The aim here is to find the pressure at which SrZrAl2O6 (R32) has a change in volume per atom of -6.94 %, to within 0.20 %, using PBEsol in GPAW. The calculations are limited to a fixed set of settings, namely 4, 8, 12 and 16 GPa.

A first calculation at 8 GPa yields -3.88 %. Since the result is too high and the direction is not yet known, a second run at 12 GPa is needed. It yields -5.54 %. From a linear estimate based on the last two runs, the target lies at about 15.4 GPa. Running at 16 GPa, the nearest available setting, yields -7.05 %. That is within the tolerance, so the search stops here.

The runs discussed so far are gathered below, listed in the sequence in which they were done.

| pressure (GPa) | change in volume (%) |
|---|---|
| 8 | -3.88 |
| 12 | -5.54 |
| 16 | -7.05 |